Finding the pressure that gives SiO2 (P6_3/mmc) a chosen lattice parameter c

The question is which pressure brings the lattice parameter c of SiO2 (P6_3/mmc) to 8.48 Å, within 0.01 Å. Calculations with r2SCAN in GPAW 26.7.0 answer it. The available settings are 0, 2, 4 and 6 GPa. No others can be run.

The search starts at 0 GPa. The result is 8.58 Å. The value so far is too high. It is known that pressure usually shortens the lattice parameters. This points to 4 GPa. The run there gave 8.52 Å. A straight line through the last two runs reaches the target near 6.7 GPa. The nearest available setting is 6 GPa. It gives 8.48 Å. This is within the tolerance. The search ends.